Task: find which of 10 films that contain antimony has an ionisation energy of 5.02 eV within 0.10 eV, calculating the ionisation energy with LDA in CP2K for one candidate at a time. The crystal structures were relaxed beforehand with r2SCAN. From earlier calculations, the candidates have the following band gaps.

| candidate | crystal structure | film | band gap (eV) |
|---|---|---|---|
| AlGa4Sb5(100) | Imm2 | 8.8 Å | 0.7 |
| BSbO4(110) | I4_1/amd | 6.7 Å | 1.4 |
| Al3Ga2Sb5(11-20) | R3m | 8.7 Å | 0.7 |
| RbSbF6(11-20) | R-3 | 11.6 Å | 5.0 |
| Ga3In2SbAs4(11-20) | R3m | 8.4 Å | 0.9 |
| Al5SbAs3P(010) | Cm | 8.1 Å | 1.2 |
| In5Sb2As3(100) | I-4m2 | 8.9 Å | 0.5 |
| In3SbAsP(100) | Imm2 | 8.7 Å | 0.5 |
| CaZrNi2Sb2(11-20) | R3m | 8.7 Å | 0.2 |
| In5Sb3P2(100) | Imm2 | 6.6 Å | 0.4 |

In earlier results for films that contain antimony, band gaps and ionisation energies mostly rise together, a larger band gap going with a higher ionisation energy. This guides the choice.

The first run, for In3SbAsP(100), gives 4.82 eV.

Too low. Next is AlGa4Sb5(100), whose band gap is larger (0.7 eV). Result: 4.75 eV.

The rule of thumb fails for AlGa4Sb5(100): its result is further from the target. Band gap does not settle it, so the search continues. Next, Al5SbAs3P(010), picked for its larger band gap of 1.2 eV because the last value was too low. It returns 5.42 eV.

A straight line through the last two results puts the target at a band gap of about 0.9 eV. Nearest among those left is Ga3In2SbAs4(11-20) (0.9 eV), which gives 4.96 eV.

So this crystal is the one sought.